Calculations with CP2K 2026.2 at the PBEsol level are employed to determine the biaxial strain in the (0001) plane at which the volume per atom of CdGeO3 (R-3c) equals 10.39 Å³ within 0.03 Å³. Only the settings -2, -1, 0, +1 and +2 % are accessible to the calculations, which restricts the comparison to these points.

The first run, at +1 %, gives 10.83 Å³. The result so far was too high, and since stretching a crystal usually gives it more volume, the next run used -1 %, which gave 10.55 Å³. On a linear estimate the target lies at about -2.1 %, and at -2 %, the nearest setting available, one obtains 10.41 Å³. As this result falls within the tolerance around the target of 10.39 Å³, the search stopped at this point.